# Selecting one of the films with (110) faces that contain phosphorus by its electron affinity

Aim: to find which of 9 films with (110) faces that contain phosphorus has an electron affinity of 4.256 eV, within 0.050 eV. The electron affinity is calculated with PBEsol in Quantum ESPRESSO, one candidate at a time.

The table below lists the band gap of each candidate, taken from earlier calculations.

```
candidate      crystal structure                     film  band gap (eV)
In5As2P3(110)                  –  10 Å, As at the surface           0.86
GaPO4(110)                C222_1                    5.0 Å           4.47
Ga2InP3(110)              Cmc2_1                   11.6 Å           1.47
In2SbP(110)                    –    9 Å, P at the surface           0.51
ScP(110)               rock salt                    3.7 Å           0.66
Ga5As3P2(110)                  –   10 Å, P at the surface           0.72
Li4PC2N3(110)               Amm2                    4.0 Å           3.36
AlPO4(110)                C222_1                   10.2 Å           5.14
InP(110)             zinc blende                   18.7 Å           0.90
```

For films with (110) faces that contain phosphorus, previous results show that the electron affinity is mostly smaller where the band gap is larger. The next candidate is chosen with this in mind.

Ga2InP3(110) is calculated first, giving an electron affinity of 3.898 eV.

Since the value lies below the target, Ga5As3P2(110) is chosen for its smaller band gap of 0.72 eV. Its result is 4.410 eV.

The last two results, taken on a straight line, point to a band gap of about 0.95 eV. The next candidate is therefore InP(110) (0.90 eV), giving 4.268 eV.

This crystal meets the target of 4.256 eV, which concludes the search after three runs.